# Selecting from crystals that contain antimony by their band gaps

This section searches 14 crystals that contain antimony for one with a band gap of 0.706 eV, to within 0.050 eV. Candidates are calculated one at a time with r2SCAN+D3(BJ)-ATM in the unnamed plane-wave code. Earlier calculations provide the volume per atom of each candidate, and the table below summarises them.

| candidate | structure | volume per atom (Å³) |
|---|---|---|
| AlGaIn2Sb3As | Cm | 30.0 |
| Al2InBSb4 | R3m | 27.7 |
| GaIn3Sb2AsP | Pm | 29.0 |
| GaInSbP | R3m | 27.0 |
| Bi2Sb2Te3Se3 | Cm | 31.1 |
| GaAlSb2 | P3m1 | 28.8 |
| NbSbO4 | P2_1/c | 13.8 |
| BSb | zinc blende | 17.9 |
| GaInSbAs | R3m | 28.3 |
| GaSb | zinc blende | 28.5 |
| Al3Sb2As | P3m1 | 26.9 |
| In4SbAs2P | Amm2 | 29.1 |
| Al2SbAs | P3m1 | 25.8 |
| Al5SbAs4 | Imm2 | 23.8 |

For crystals that contain antimony, it is known from earlier results that the volume per atom and the band gap mostly move in opposite directions: those with a larger volume per atom tend to have a smaller band gap. This served as a guide in choosing.

Starting with Al2SbAs, the calculated band gap is 1.032 eV.

With the result too high, GaInSbAs is chosen next for its larger volume per atom of 28.3 Å³. It gives 0.209 eV.

A linear estimate from the two most recent results places the target near a volume per atom of 26.8 Å³. Among the crystals left, Al3Sb2As, with 26.9 Å³, is closest and yields 0.720 eV.

This meets the target: Al3Sb2As has a value of 0.720 eV, close enough to 0.706 eV, found after three runs.